# Setting the electron affinity of InSe (C2/m) through the number of layers

At which number of layers does the electron affinity of InSe (C2/m) reach 4.395 eV, within 0.020 eV? We answer this with LDA calculations in SIESTA. Structures were taken from an earlier relaxation with PBE+D3(BJ). Runs are possible only at 1, 2, 3 and 4 layers.

We start at 4 layers. The result is 4.455 eV. The starting setting was at the edge of the range, and its value is too high. So the search can only move one way. Next is 2 layers, with a result of 4.251 eV. Next is 3 layers, which lies between 2 layers and 4 layers, where the target is bracketed. It gives 4.396 eV. At 3 layers, the result of 4.396 eV lies within tolerance of the target. The search ends here.